The goal is a transverse speed of sound of 3.279 km/s, within 0.060 km/s, for InAs (zinc blende), and the setting we vary is the share of In replaced by Al. All runs use PET-MAD-S 1.6 in UPET. Only the settings 0, 25, 50, 75 and 100 % are available for runs, so the search is limited to these.

Starting from 0 %, the result is 2.057 km/s.

Since the extreme setting we began with gave a value that was too low, the search could only proceed in one direction. Running 25 % next gave 2.336 km/s.

The change was in the right direction but not large enough, so the next run at 50 % goes further and gives 2.559 km/s.

The last step went the right way but not far enough, so the next run goes further, to 75 %. It gives 2.879 km/s.

Since the last run approached the target without reaching it, we move on to 100 % and obtain 3.295 km/s.

The result is within the tolerance, which completes the search after five runs.

Interpolated between the runs, the setting for exactly 3.279 km/s comes out at about 99.0 %.